Among 9 crystals that contain scandium, which reaches a density of states near the Fermi level of 0.90 states/eV per atom to within 0.03 states/eV per atom? SIESTA calculations with optB88-vdW, one candidate at a time, will tell. Before the property calculations, each structure was relaxed with PBE. The table gives the known mean atomic mass of every candidate.

| candidate | structure | mean atomic mass (u) |
|---|---|---|
| ScNbB4 | Pmmm | 30.2 |
| Sc2CoMoO6 | C2/m | 34.1 |
| Sc2Al3Fe | R-3m | 37.8 |
| ScTaB4 | Pmmm | 44.9 |
| Y4MgScFe2 | R-3m | 67.1 |
| Sc2CoRuO6 | C2/m | 34.6 |
| Y4MgScRh2 | R-3m | 78.8 |
| ScVB4 | Pmmm | 23.2 |
| ScZr3N | Cmcm | 66.5 |

Earlier results for crystals that contain scandium show that those with a higher mean atomic mass mostly have a higher density of states near the Fermi level. This guides the choice of candidates.

The calculation for ScZr3N, the first candidate, yields 0.66 states/eV per atom. Since that is too low, Y4MgScRh2, with a higher mean atomic mass of 78.8 u, is next. Result: 0.92 states/eV per atom. This crystal matches the target value 0.90 states/eV per atom, so the search stops after two runs.